Runs with AM05+U in VASP search for the pressure that brings the density of GaCdCuO3 (P3m1) to 7.58 g/cm³, within 0.03 g/cm³. The available settings are 0, 4, 8 and 12 GPa, and nothing in between can be run.

Run one: 0 GPa, giving 7.39 g/cm³.

The value so far is too low. Since pressure raises the density, the next setting is 4 GPa. It gives 7.60 g/cm³.

This lies within the tolerance. Done in two runs.